Biaxial strain in the (001) plane required for a target volume per atom in Co2Ni3Si10 (I4/mmm)

Calculations with PBE, carried out in CP2K, were used to determine the biaxial strain in the (001) plane at which the volume per atom of Co2Ni3Si10 (I4/mmm) equals 12.85 Å³ within 0.01 Å³. Results exist for the settings -2.25, -1.5, -0.75 and 0 % only. Intermediate settings were not computed.

A first calculation at 0 % gives 13.03 Å³. As stretching a crystal usually gives it more volume, and the value obtained so far was too high, the search continued with -1.5 %. The result was 12.85 Å³. The result is close enough to 12.85 Å³, so no further runs are needed. The search took two runs.